The volume per atom of Au8S (F-43m) should come to 19.4 Å³, within 0.1 Å³. Runs with SevenNet-l3i5 in SevenNet search for the pressure that gives it. The only available settings are 0, 2, 4 and 6 GPa.

First run at 4 GPa: 19.7 Å³.

The value so far is too high. Since pressure lowers the volume per atom, the next run uses 6 GPa, which gives 19.4 Å³.

This is within tolerance of the target, so the search ends.